Searching crystals of space group P-3m1 for a target density

The task is to find, among 10 crystals of space group P-3m1, a crystal with a density of 9.478 g/cm³, within 0.100 g/cm³. Each candidate is calculated in turn with SevenNet-l3i5 in SevenNet 0.13.0.

Here are the candidates together with their known mean atomic mass.

```
candidate   mean atomic mass (u)
CdCu2SiO4                  41.45
Cu5AuSn6                  102.25
PtRu2                     132.41
EuMn2P2                    64.76
Ce2SnO6                    54.99
Ba3RuSn2O9                 59.63
ZnSn2O3                    58.47
Cr3NiSb4                   87.72
Cr3NiAs4                   64.30
Sr3HfTi2O9                 45.41
```

Earlier results for crystals of space group P-3m1 show that those with a higher mean atomic mass mostly have a higher density. We use this to guide the choice.

Our first calculation is for Ce2SnO6, and it gives a density of 7.066 g/cm³. We need to go up, so we try a higher mean atomic mass: Cr3NiSb4 at 87.72 u, which gives 7.290 g/cm³. The value falls short, so we look for a higher mean atomic mass. Cu5AuSn6 has 102.25 u and gives 8.490 g/cm³. That is too low, so the next candidate should have a higher mean atomic mass: PtRu2, with 132.41 u. It gives 15.024 g/cm³. After four runs, the search ends without a match. Judging by the results so far and the rule that guided the search, the crystal we want should have a mean atomic mass between 102.25 u and 132.41 u, but none of the untried candidates falls in that range. The closest result came from Cu5AuSn6, at 8.490 g/cm³.